The question here concerns ScAuO2 (P6_3/mmc): what biaxial strain in the (0001) plane brings its minimum direct gap to 2.02 eV, give or take 0.01 eV? Calculations with PBEsol, carried out in GPAW 26.7.0, provide the answer. A run is possible at each of -1.5, 0, +1.5 and +3 %, and these are the only settings we can use.

At 0 %, the initial run gives a value of 1.96 eV.

So far the value is below the target. To learn which way to go, we make a second run at +1.5 %, and it returns 2.02 eV.

Since this is within the tolerance, no further runs are needed, and the search ends after two runs.